To establish the biaxial strain in the (001) plane that gives MgSn5O6 (P4mm) a band gap of 0.716 eV (tolerance 0.030 eV), a series of r2SCAN calculations was performed with VASP 6.6.1. Prior to these calculations, all structures were relaxed with r2SCAN+D3(BJ). Runs are available at -2, -1, 0, +1 and +2 % and at no other settings.

The first calculation, at -2 %, gave 0.229 eV. An extreme setting was used for the first run, and its value fell short of the target. The remaining candidates therefore all lay to one side of it. Moving to 0 % gave 0.560 eV. A straight line through the last two points reaches the target at about +0.9 %. The nearest available setting is +1 %, which gave 0.721 eV. With 0.721 eV at +1 %, the target was met. In total, three runs were required.